### Dependence of the minimum direct gap of Sc2InN3 (C2/m) on the shear strain between [010] and [100] and search for a target value

For Sc2InN3 (C2/m), the shear strain between [010] and [100] is sought at which a minimum direct gap of 0.765 eV is obtained, with a tolerance of 0.007 eV. All runs were carried out with PBEsol in ABINIT 10.8.3. Runs can be carried out at 0, +1.5, +3 and +4.5 % and at no other settings.

A first run at 0 % gives 0.798 eV.

A value that was too high was obtained at the extreme setting used first, so that only one side of the range was left to be searched. The calculation with +3 % gave 0.716 eV.

The last two runs define a straight line that meets the target near +1.2 %. The closest setting that can be used is +1.5 %, which gives 0.766 eV.

The value of 0.766 eV at +1.5 % lies within the tolerance, so the search is concluded after three runs.